Looking through point defects in crystals that contain mercury for a given change in volume per atom

We have 10 point defects in crystals that contain mercury and want one whose change in volume per atom is 2.2 %, plus or minus 0.2 %. One candidate at a time, we calculate it with r2SCAN in VASP. Earlier calculations give us the distance to the site's neighbours for each candidate. They are collected here:

| candidate | crystal structure | defect | mean distance to neighbours (Å) |
|---|---|---|---|
| CdHgS2 | R3m | Cu-doped, cell of 28 atoms | 2.300 |
| Mg3HgSe2S2 | P3m1 | 12.5% As | 2.565 |
| MgCdHg2Se4 | Pmm2 | Bi-doped, cell of 32 atoms | 2.815 |
| CsHg2 | cubic Laves | Rb-doped, cell of 24 atoms | 3.921 |
| Hg2Pt | P4/mmm | Ni-doped, cell of 24 atoms | 2.779 |
| ZnCd2HgTe4 | P3m1 | Sb-doped, cell of 32 atoms | 2.695 |
| Cd2HgSe3 | I-4m2 | As-doped, cell of 30 atoms | 2.589 |
| Hg3Te2Se | I-4m2 | I-doped, cell of 30 atoms | 3.197 |
| ZnHgTeS | Pmm2 | As-doped, cell of 32 atoms | 2.484 |
| HgZnTe2 | I-42d | Bi-doped, cell of 32 atoms | 2.759 |

The choice is guided by earlier results for point defects in crystals that contain mercury, in which a larger distance to the site's neighbours mostly came with a larger change in volume per atom.

First we calculate Bi-doped HgZnTe2. The result is 0.4 %. We're under the target, so the next candidate should have a larger distance to the site's neighbours. I-doped Hg3Te2Se has 3.197 Å, and it comes out at 2.8 %. Since that's too high, we look for a smaller distance to the site's neighbours. For Bi-doped MgCdHg2Se4 the distance to the site's neighbours is 2.815 Å, and the result is 1.7 %. Think of it as an interval on the number line, from 2.815 Å to 3.197 Å. That's where the distance to the site's neighbours ought to be, given the results and the rule behind the search. Every untried candidate lies outside it. The nearest point we actually reached is Bi-doped MgCdHg2Se4, at 1.7 %, so the search ends there.